The task is to find which of 13 crystals that contain lanthanum comes to a maximum zone-centre phonon frequency without LO shift of 165.6 cm⁻¹, allowing 30.0 cm⁻¹. The candidates are calculated with PBE in VASP 6.6.1, one at a time.

The table below lists the known mean atomic mass for each of the candidates.

```
candidate,structure,mean atomic mass (u)
LaAl2,cubic Laves,64.3
KLaTi2O6,Fm-3m,37.0
LaZnSbSe,P4/nmm,101.3
SrLaNbZnO6,F-43m,48.1
LaNi2,cubic Laves,85.4
LaBi,rock salt,173.9
NaLaO2,R-3m,48.5
LaAgO2,P6_3/mmc,69.7
LaScO3,I4/mcm,46.4
KLaTi2O6,I-42m,37.0
LaTe,rock salt,133.3
LaLuAl2O6,I-42m,46.4
Li3La,P4/mmm,39.9
```

For crystals that contain lanthanum, previous calculations suggest that a higher mean atomic mass usually goes together with a smaller value of the maximum zone-centre phonon frequency without LO shift. The search made use of this trend. The search starts with LaScO3, which gives 718.1 cm⁻¹. The result lies above the target, so LaTe is tried next, as its mean atomic mass is higher (133.3 u). It gives 146.1 cm⁻¹. With this value inside the tolerance, this crystal is the one that was looked for.